Tblite 0.8.0 calculations with GFN1-xTB guide the search. The target is a change in volume per atom of -1.850 % for C (diamond), within 0.100 %. We vary the pressure. The runs exist for 3, 6, 9 and 12 GPa, and for no other settings.

The search starts at 3 GPa, with a result of -0.555 %. The first run used a setting at one end of the range and gave a value that is too high. Only settings on one side remain. The next run therefore uses 6 GPa, which gives -1.099 %.

The linear estimate from the last two runs is about 10.1 GPa. The nearest setting we can use is 9 GPa. The result is -1.629 %. We are closer but not there. So we continue to 12 GPa and get -2.150 %. No setting meets the target of -1.850 %. The settings 9 GPa and 12 GPa are neighbours, and the target lies between their results. Neither result falls within the tolerance. The closest is 9 GPa, with -1.629 %. A straight line between the two results reaches -1.850 % at about 10.3 GPa.